This brief searches 15 crystals of two elements for a maximum zone-centre phonon frequency without LO shift of 335.1 cm⁻¹ within 10.0 cm⁻¹. Candidates are calculated one by one with PET-OMAD-S in UPET.

Earlier calculations give the following mean nearest-neighbour distance for each candidate.

| candidate | structure | mean nearest-neighbour distance (Å) |
|---|---|---|
| Rh4Ru3 | C2/m | 2.64 |
| ScNi | CsCl type | 2.70 |
| Si5Sn3 | Pmm2 | 2.47 |
| AlAs | zinc blende | 2.46 |
| CuW | P4/nmm | 2.57 |
| Ta3Si5 | P4/mmm | 2.74 |
| Cu3Se2 | P4mm | 2.43 |
| PdSb | NiAs type | 2.74 |
| V2Mo | cubic Laves | 2.59 |
| TaAl3 | P4/mmm | 2.80 |
| AlIr | CsCl type | 2.59 |
| YCd | CsCl type | 3.19 |
| LaIn | CsCl type | 3.36 |
| IrW | Pmma | 2.71 |
| Ni3Si | Cu3Au type | 2.45 |

Earlier results for crystals of two elements show that those with a larger mean nearest-neighbour distance mostly have a lower maximum zone-centre phonon frequency without LO shift, which guides the choice. A first calculation, for V2Mo, gives 444.0 cm⁻¹. The last result is too high, so a crystal with a larger mean nearest-neighbour distance comes next: TaAl3, at 2.80 Å. It gives 324.5 cm⁻¹. As the value is below the target, Ta3Si5 is chosen next for its smaller mean nearest-neighbour distance of 2.74 Å. It yields 336.8 cm⁻¹. Close enough to 335.1 cm⁻¹, so this crystal is the one looked for.